Sought: a crystal, out of 11 crystals of space group Pmmm, whose maximum zone-centre phonon frequency without LO shift is within 2 cm⁻¹ of 293 cm⁻¹. Method: EAM. Program: LAMMPS. One candidate per run. For each candidate, the volume per atom from earlier calculations is as follows.

| candidate | volume per atom (Å³) |
|---|---|
| Fe2CoPt | 11.9 |
| Fe2PdPt | 13.0 |
| Fe3Ni5Pt4 | 12.0 |
| Fe2CoPd | 12.5 |
| CoNi2Pt | 11.6 |
| Ni3Pd | 12.0 |
| Fe2CoNi | 11.4 |
| NiCu7Ag2Pt2 | 12.9 |
| TiTaW2 | 16.7 |
| CoCu3 | 11.7 |
| Co2NiPt | 11.8 |

For crystals of space group Pmmm, earlier results indicate that the maximum zone-centre phonon frequency without LO shift is mostly lower when the volume per atom is larger. This is used to select candidates.

The search begins with Ni3Pd, for which the calculated maximum zone-centre phonon frequency without LO shift is 283 cm⁻¹. The result is too low. Fe2CoNi, with a smaller volume per atom of 11.4 Å³, follows and gives 297 cm⁻¹. The straight line through the two latest results reaches the target near a volume per atom of 11.6 Å³. The nearest candidate left is CoNi2Pt, at 11.6 Å³, which gives 294 cm⁻¹. With a deviation from 293 cm⁻¹ inside the tolerance, this crystal is the one sought.